Here we have 12 crystals that contain aluminium, and we look for one with a minimum direct gap of 1.268 eV, within 0.100 eV. The minimum direct gap is calculated for one candidate at a time with LAK in VASP. Keep in mind that the structures were first relaxed with r2SCAN, and only then were the values calculated with another method. Before we start, the table shows the known mean atomic mass of every candidate.

| candidate | structure | mean atomic mass (u) |
|---|---|---|
| Al2SnPbO6 | I-42m | 47.6 |
| Y2Al3B3N8 | Pm | 25.2 |
| Al4As3P | R3m | 45.5 |
| Al4GaSb5 | I-4 | 78.6 |
| InAlN2 | I-42d | 42.5 |
| ScAl2InSe6 | Cm | 68.8 |
| AlAg2BS4 | I-4 | 47.7 |
| ZrAl2PbO6 | I-42m | 44.8 |
| AlIn2As3 | Imm2 | 80.2 |
| Al2GaN3 | C222 | 27.6 |
| GaAlAs2 | Cm | 61.6 |
| La2YAl3O9 | P4/mmm | 39.4 |

Earlier results for crystals that contain aluminium show that those with a higher mean atomic mass mostly have a smaller minimum direct gap. We use this to guide our choice. The first candidate is ZrAl2PbO6, which gives 3.190 eV. Too high. So we look for a higher mean atomic mass and choose AlIn2As3, at 80.2 u. Its result is 1.254 eV. That is the crystal we wanted. The search ends here.